Searching crystals that contain zinc for a target effective hole mass

The task: find one of 16 crystals that contain zinc whose effective hole mass is 0.82 mₑ, within 0.07 mₑ. We calculate candidates one by one with PBE in GPAW 26.7.0.

Earlier calculations give the minimum direct gap of each candidate. The table lists them.

```
candidate	minimum direct gap (eV)
ZnPbTe2 (P6_3mc)	0.93
Zn2GeO3 (P3m1)	1.01
ZnHg2Pb3Te6 (P3m1)	0.33
Zn2SeS (P-4m2)	1.50
ZnBeTeSe (P3m1)	1.20
ZnIn2Se4 (I-4)	0.99
Zn6TeS5 (Cm)	0.76
ZnTe (P3m1)	1.13
Mg3Zn4CdTe8 (Pm)	1.24
ZnPbTeSe (P3m1)	1.42
Zn2CdHgTe4 (Cm)	0.36
MgZn3S4 (Pmm2)	2.27
ZnSiAs2 (I-42d)	0.88
Zn3BeS4 (P3m1)	2.50
ZnCdP4 (F222)	1.60
Zn3SiO5 (R3m)	1.34
```

We draw on earlier results for crystals that contain zinc. In these, a larger minimum direct gap mostly means a larger effective hole mass. That steers the choice.

Candidate one is ZnTe. The calculation gives 0.19 mₑ.

This is too low. So we pick a crystal with a larger minimum direct gap: ZnCdP4, with 1.60 eV. It gives 0.86 mₑ.

ZnCdP4 gives 0.86 mₑ, which meets the target of 0.82 mₑ. We stop after two runs.